**Tuning the band gap of MgF2 (rutile) by varying the biaxial strain in the (110) plane**

The question is at which biaxial strain in the (110) plane the band gap of MgF2 (rutile) reaches 13.283 eV, within 0.020 eV. I answered it with DD-r2SCANH calculations in VASP. These runs start from structures that had already been relaxed with r2SCAN. We can run the calculations at 0, +1, +2 and +3 % and at no other setting.

The first run, at 0 %, gives 13.669 eV.
The first result, taken at the outermost setting, exceeded the target. The search can only move one way from there, so +1 % followed, giving 13.534 eV.
Linearly, the last two runs point to about +2.9 %. The nearest setting is +3 %, and the calculation there gives 13.289 eV.
The value is acceptably close to 13.283 eV, so no further runs are needed.